## A target transverse speed of sound among crystals that contain selenium

Which of 12 crystals that contain selenium reaches a transverse speed of sound of 2.42 km/s, within 0.02 km/s? We answer this with Stillinger-Weber in LAMMPS, calculating one candidate at a time.

We already know the mean atomic mass of every candidate, as the following table shows.

| candidate | structure | mean atomic mass (u) |
|---|---|---|
| Hg5SeS4 | Imm2 | 121.0 |
| Cd4HgSe5 | I-4m2 | 104.5 |
| Cd5Se4S | Imm2 | 91.0 |
| Cd3HgTeSe2S | Cm | 106.9 |
| Zn5Te4Se | Cm | 91.6 |
| Cd10Te3Se5S2 | Pm | 98.3 |
| Cd3SeS2 | Imm2 | 80.1 |
| Cd4Se3S | P-43m | 89.8 |
| Cd5HgSeS5 | Cm | 83.5 |
| ZnCd3Se4 | P-43m | 89.8 |
| Zn6SeS5 | P-4m2 | 52.6 |
| ZnCd7Te4Se2S2 | Pm | 99.0 |

This trend holds for crystals that contain selenium in earlier results: as the mean atomic mass gets higher, the transverse speed of sound mostly gets lower. It guides which candidate comes next.

For Hg5SeS4, the first candidate, the calculation yields 1.71 km/s. The result falls short of the target. We pick Cd3SeS2, with a lower mean atomic mass of 80.1 u, and obtain 2.71 km/s. A straight line through the last two results puts the target at a mean atomic mass of about 92.0 u. Among the remaining candidates, Zn5Te4Se comes nearest (91.6 u), and it gives 2.10 km/s. The last two results, joined by a straight line, point to a mean atomic mass of about 85.6 u. Of the candidates left, Cd5HgSeS5 lies closest with 83.5 u. It gives 2.59 km/s. Too high, so we choose Cd5Se4S, whose mean atomic mass is higher at 91.0 u. Its result is 2.43 km/s. The result falls within the tolerance of the target, so this crystal is the one sought, found after five runs.